**Minimum direct gap across films that contain germanium**

I used PBEsol in VASP to find which of 12 films that contain germanium reaches a minimum direct gap of 3.185 eV. The tolerance was 0.100 eV, and each run covered one candidate.

I looked up the mean nearest-neighbour distance for each candidate in earlier calculations. The table below lists them.

| candidate | crystal structure | film | mean nearest-neighbour distance (Å) |
|---|---|---|---|
| Ge4SnTe4Se(11-20) | R3m | 4.2 Å | 2.714 |
| SiGe2Pb(11-20) | P3m1 | 8.3 Å | 2.469 |
| TiGeO4(001) | P2_1/c | 9.8 Å | 1.840 |
| GeSb2Se4(11-20) | R-3m | 7.6 Å | 2.512 |
| CdGeP2(11-20) | R3m | 4.0 Å | 2.303 |
| Y2HfGeO7(010) | Cm | 13.9 Å | 1.906 |
| SiGeO4(001) | P-42_1m | 5.6 Å | 1.693 |
| Sc2GeTe4(100) | I-4m2 | 5.8 Å | 2.760 |
| MgGeAs2(110) | I-42d | 10.6 Å | 2.450 |
| Mg3Ge2O5(001) | – | 10 Å, Ge at the surface | 2.069 |
| PbGeO3(001) | C2/m | 13.4 Å | 1.949 |
| GeO2(0001) | P3_221 | 7.6 Å | 1.758 |

I went by a trend seen in earlier results for films that contain germanium. Those with a larger mean nearest-neighbour distance mostly have a smaller minimum direct gap.

The first candidate is Sc2GeTe4(100). Its minimum direct gap comes out as 1.129 eV. The value is too low. Next came Mg3Ge2O5(001), with a smaller mean nearest-neighbour distance of 2.069 Å. That gives 2.528 eV. A straight line through the last two results puts the target at a mean nearest-neighbour distance of about 1.744 Å. GeO2(0001) comes nearest among those left, at 1.758 Å. It gives 2.829 eV. That is too low. So the next candidate has a smaller mean nearest-neighbour distance: SiGeO4(001), at 1.693 Å. It gives 3.179 eV. So this is the crystal that meets 3.185 eV.